We have 14 films with (100) faces that contain oxygen. We want one whose ionisation energy is 8.32 eV, give or take 0.10 eV. The ionisation energy comes from PBEsol calculations in Quantum ESPRESSO, one crystal after another. We already know the mean nearest-neighbour distance of every candidate from earlier calculations. Here they are.

| candidate | crystal structure | film | mean nearest-neighbour distance (Å) |
|---|---|---|---|
| HfTiO4(100) | I-4m2 | 5.8 Å | 1.89 |
| GaInO3(100) | C2/m | 6.3 Å | 1.91 |
| SiO2(100) | P2_1 | 8.7 Å | 1.62 |
| AgIO4(100) | I-42m | 13.0 Å | 1.89 |
| CaLaAlO4(100) | I4mm | 7.4 Å | 2.04 |
| GeSnO4(100) | Cmmm | 9.7 Å | 1.91 |
| ScNbO4(100) | Pmn2_1 | 6.8 Å | 1.89 |
| NbAlO4(100) | C2/m | 5.8 Å | 1.84 |
| BaSrHf2O6(100) | I-42m | 5.8 Å | 2.10 |
| ZnSn2O3(100) | C2/m | 13.3 Å | 2.06 |
| LaInO3(100) | Pnma | 5.9 Å | 2.14 |
| Mg5ZnO6(100) | C2/m | 6.3 Å | 2.10 |
| ZrTiO4(100) | I-4m2 | 5.8 Å | 1.89 |
| HfMoO5(100) | Pmn2_1 | 3.8 Å | 1.85 |

Among films with (100) faces that contain oxygen, earlier results link mean nearest-neighbour distance and ionisation energy: those with a larger mean nearest-neighbour distance mostly have a lower ionisation energy. This helps us pick.

For LaInO3(100), the first candidate, the ionisation energy is 5.44 eV.

The result is below the target. Next: a crystal with a smaller mean nearest-neighbour distance, namely NbAlO4(100) (1.84 Å). Result: 7.58 eV.

Below the target. Next candidate: SiO2(100), with a smaller mean nearest-neighbour distance of 1.62 Å. Result: 8.28 eV.

So SiO2(100) is the answer. Its value of 8.28 eV meets the target of 8.32 eV.